Take BaPbF6 (R-3m). Which biaxial strain in the (0001) plane gives it a density of 6.04 g/cm³, to within 0.01 g/cm³? We'll find out by running r2SCAN in VASP 6.6.1. Runs are possible at -0.8, 0, +0.8 and +1.6 %. That's the full list.

At 0 %, the result is 6.02 g/cm³. That's our starting point.

So far the value is too low. We know that stretching a crystal usually lowers its density. So the next setting is -0.8 %. It gives 6.09 g/cm³. So the search ends without a match. The target is 6.04 g/cm³. It sits between -0.8 % and 0 %. There is no setting between those two. The best we have is 0 %, which gives 6.02 g/cm³. A linear estimate puts the target at about -0.23 %.